## Search over strain along [100] under uniaxial stress for a chosen mean nearest-neighbour distance of ThZrTiO6 (Cm)

This entry records a search over strain along [100] under uniaxial stress for ThZrTiO6 (Cm). The target is a mean nearest-neighbour distance of 2.0052 Å, within 0.0005 Å, and each run is a MACE-MPA-0 calculation in MACE 0.3.16. The available runs cover -1.6, -0.8, 0, +0.8 and +1.6 % and nothing in between.

The first run, at 0 %, gives 2.0106 Å.

At this point the value was too high, and it is known that stretching a crystal usually moves its atoms apart. Following that, I tried -0.8 %, which gave 2.0080 Å.

The linear estimate from the last two points is -1.66 %. I take -1.6 % as the nearest available setting. It gives 2.0055 Å.

This result meets the target within the tolerance, and three runs were enough.